**Matching a target band gap within films that contain aluminium**

Task: among 10 films that contain aluminium, find one with a band gap of 4.4 eV, within 0.1 eV. I compute one candidate at a time, using PBEsol in VASP 6.6.1. Each candidate's mean nearest-neighbour distance, taken from earlier calculations, is shown below.

| candidate | crystal structure | film | mean nearest-neighbour distance (Å) |
|---|---|---|---|
| AlIn2P3(010) | Cc | 7.0 Å | 2.40 |
| Al5GaSeC3S2(10-10) | – | 10 Å, Ga at the surface | 2.02 |
| Al6SbAs5(10-10) | P31m | 6.1 Å | 2.45 |
| AlWMo(100) | I4mm | 6.5 Å | 2.54 |
| Al2Ga2P3Cl3(100) | C2 | 20.5 Å | 2.35 |
| Al4GaSb5(100) | Imm2 | 6.5 Å | 2.66 |
| Al4In6As5P5(11-20) | – | 10 Å, Al at the surface | 2.58 |
| Al2Ni(100) | Immm | 6.2 Å | 2.50 |
| TiAl2Ni2(0001) | – | 10 Å, Ti at the surface | 2.40 |
| TaAlO4(100) | C2/m | 5.8 Å | 1.84 |

For films that contain aluminium, I know from earlier results that the band gap is mostly smaller when the mean nearest-neighbour distance is larger. I pick candidates accordingly.

I begin with Al2Ni(100) and get a band gap of 0.0 eV. Too low a result was obtained, and the next candidate, TaAlO4(100), was picked for its smaller mean nearest-neighbour distance of 1.84 Å. Its result is 4.4 eV. This crystal meets the target. Done after two runs.